Using PBEsol in Quantum ESPRESSO 7.5, the volume per atom of 12 crystals of space group P4/mmm is calculated one at a time until one comes to 13.493 Å³, within 0.700 Å³. The table below gives the known mean atomic mass of each candidate.

```
candidate  mean atomic mass (u)
Ca2TiMnO6                 27.90
RbLiMgF4                  27.53
HfNbC2                    73.85
BaCaHf2O6                 63.04
LiAuSe                    94.29
GeSnTe2                  111.63
NaLaTi2O6                 35.36
CuSnPF                    58.06
Sr2NbInO6                 47.90
Rb2Zr2O5                  48.15
SrCa6Pb                   66.91
ScP2S4Cl                  33.82
```

For crystals of space group P4/mmm, earlier results suggest that the mean atomic mass and the volume per atom mostly rise together: a higher mean atomic mass tends to mean a larger volume per atom. I chose the candidates with this in mind.

Starting with NaLaTi2O6, the result was 11.555 Å³. Since the result is below the target, I moved to a higher mean atomic mass and took Sr2NbInO6 (47.90 u), which gave 13.634 Å³. With 13.634 Å³, Sr2NbInO6 meets the target of 13.493 Å³. In all, this took two runs.